Aim: to find the biaxial strain in the (11-20) plane at which the density of MoN (NiAs type) reaches 9.234 g/cm³, within 0.010 g/cm³. Method: PBEsol calculations in VASP. No setting other than 0, +0.75, +1.5 and +2.25 % can be used in the runs.

First setting: 0 %. Result: 9.317 g/cm³. At this stage the result is too high, and stretching a crystal usually lowers its density. Setting +1.5 % is therefore run next. It gives 9.141 g/cm³.

Drawing a straight line through the two latest results puts the target near +0.71 %, so the next run is at +0.75 %. It gives 9.230 g/cm³. The value is within the tolerance, which ends the search after three runs.